**Which of the crystals of space group Cm that contain oxygen has the wanted band gap?**

Which of 9 crystals of space group Cm that contain oxygen has a band gap of 1.35 eV, within 0.09 eV? We calculate the band gap for one candidate at a time with PBE+D3(BJ) in GPAW 26.7.0. The geometries were taken from an earlier relaxation carried out with PBE.

For guidance, the table below gives the known mean atomic mass of every candidate.

```
candidate	mean atomic mass (u)
ZnGa2Cd2GeO8	45.0
AlGaO3	28.9
Ga2Cd3GeO8	48.4
Al2SiGeO7	24.2
AlGa2InO6	37.7
AlInO3	38.0
ZnCdSn2O6	51.1
LuGa3O6	48.0
MgZn2CdO4	41.4
```

Among crystals of space group Cm that contain oxygen, earlier results indicate that the mean atomic mass and the band gap tend to move in opposite directions. This is used to guide the choice.

Starting with AlGaO3, the calculation gives 2.93 eV. That is too high, so we turn to a crystal with a higher mean atomic mass: MgZn2CdO4, whose mean atomic mass is 41.4 u. It gives 0.81 eV. A linear estimate from the last two results points to a mean atomic mass near 38.2 u. The nearest remaining candidate is AlInO3, at 38.0 u, which yields 1.93 eV. The search ended without a match. Going by the results so far and the rule that guided the search, the wanted crystal should have a mean atomic mass between 38.0 u and 41.4 u, but none of the untried candidates falls in that range. The closest result was that of MgZn2CdO4, at 0.81 eV.